## A search of crystals of space group Pm for a given mean nearest-neighbour distance

Target: a mean nearest-neighbour distance of 2.41 Å, within 0.03 Å, among 9 crystals of space group Pm. Method: PBE in VASP, one candidate per run. Known values of the mean atomic mass for the candidates are as follows.

\begin{tabular}{lr}
\hline
candidate & mean atomic mass (u) \\
\hline
Ta2Nb4HgSn & 131.6 \\
CoPd3Si2Ge2 & 72.5 \\
TaV2BiO10 & 46.6 \\
ZnCdTeSe & 96.1 \\
SiGe5Sb8 & 97.5 \\
Co2Pt2Si3Ge & 83.1 \\
Si4Ge6SnPb & 72.8 \\
ZrHfSi2Ge2N8 & 41.7 \\
La3TiO6 & 56.1 \\
\hline
\end{tabular}

A guide for the search comes from earlier results for crystals of space group Pm. Within this group, a higher mean atomic mass mostly goes with a larger mean nearest-neighbour distance.

1. The first candidate is Ta2Nb4HgSn, with a mean nearest-neighbour distance of 2.72 Å.
2. The value is too high, so the search turns to a lower mean atomic mass: SiGe5Sb8, at 97.5 u, gives 2.68 Å.
3. The result lies above the target, which points to a lower mean atomic mass. The next candidate is Si4Ge6SnPb, with 72.8 u, and it gives 2.45 Å.
4. Assuming a linear relation through the last two results, the target corresponds to a mean atomic mass of about 68.5 u. The remaining candidate closest to this is CoPd3Si2Ge2, with a mean atomic mass of 72.5 u, and it yields 2.40 Å.

This crystal is the one that was looked for, so the search ends here.